### Choosing the share of K replaced by Cs for a set volume per atom in KS (P-62m)

The question is which share of K replaced by Cs brings the volume per atom of KS (P-62m) to 29.8 Å³ within 0.3 Å³. It is answered by runs with PET-OMAD-S in UPET. Results can be obtained at 0, 16.7, 50 and 83.3 % only.

At 50 %, the first calculation gives 34.2 Å³. This is too high. One run does not show which way to go, so a second run follows at 0 %. It gives 29.6 Å³. This is within the tolerance of the target. The search ends with two runs in total. An exact value of 29.8 Å³ would lie at about 2.2 %, by interpolation between the runs.